# Crystals that contain phosphorus: screening for a given band gap

Among 9 crystals that contain phosphorus, I wanted one with a band gap of 1.882 eV, to within 0.080 eV. The band gap was calculated with LDA in VASP for one candidate at a time. I used structures that had already been relaxed with HSE06.

I had the mean atomic mass for every candidate beforehand. Here it is:

| candidate | structure | mean atomic mass (u) |
|---|---|---|
| Ca2PN3 | Cmce | 25.5 |
| Al3AgP2Te2 | P-4m2 | 63.2 |
| CdP2 | Pna2_1 | 58.1 |
| Na4P3C4N | Fmm2 | 20.6 |
| Na4P3C4N | Amm2 | 20.6 |
| Al2AsP | Pmn2_1 | 40.0 |
| LaZnPO | P4/nmm | 62.8 |
| Al3AgAsPTe2 | I2_12_12_1 | 68.7 |
| CdGeP2 | I-42d | 61.7 |

For crystals that contain phosphorus, earlier results point to a pattern: a higher mean atomic mass usually comes with a smaller band gap. That is what I went by here.

1. The search starts at LaZnPO, whose band gap is 0.509 eV.
2. That is too low, so next is a crystal with a lower mean atomic mass: Ca2PN3, with 25.5 u. It gives 2.504 eV.
3. By a straight line through the two latest results, the target lies near a mean atomic mass of 37.1 u. So next is Al2AsP, at 40.0 u: 1.537 eV.

After three runs, the search ends without a match. Going by the results so far and the rule I used to pick candidates, the crystal I am after should have a mean atomic mass between 25.5 u and 40.0 u, but none of the untried candidates falls in that range. The closest I got was Al2AsP, at 1.537 eV.